Goal: find the pressure at which the mean nearest-neighbour distance of Ba2ZrTiO6 (P4/mmm) reaches 2.1524 Å, within 0.0010 Å. Calculations with PBEsol in Quantum ESPRESSO. Only 0, 1.5, 3, 4.5 and 6 GPa are open for calculation.

First run at 0 GPa gives 2.1715 Å. Current result: too high. Because pressure usually brings the atoms closer together, 1.5 GPa is the setting to try next. The run gives 2.1657 Å. Drawing a line through the last two results gives about 4.9 GPa. At 4.5 GPa the result is 2.1546 Å. The last step helped but fell short. Going on to 6 GPa gives 2.1494 Å. The search ends without a match. The target of 2.1524 Å falls between the results for 4.5 GPa and 6 GPa, two neighbouring settings, and both miss the tolerance. 4.5 GPa comes closest, with 2.1546 Å. Linear interpolation puts the target near 5.1 GPa.

Runs so far, in the order they were carried out:

```
pressure (GPa)  mean nearest-neighbour distance (Å)
0                                            2.1715
1.5                                          2.1657
4.5                                          2.1546
6                                            2.1494
```